The density of LiBr (rock salt) as a function of share of Br replaced by I

The goal is a density of 3.408 g/cm³ for LiBr (rock salt), within 0.030 g/cm³. We vary the share of Br replaced by I and calculate with MACE-MPA-0 in MACE. Calculations are available only at 0, 25, 50, 75 and 100 %.

A first run at 75 % yields 3.876 g/cm³. This is too high. One run does not show which way to go. A second run at 25 % gives 3.583 g/cm³.

The change was in the right direction but too small. We go further, to 0 %, and obtain 3.416 g/cm³. This is within the tolerance of the target, so the search stops.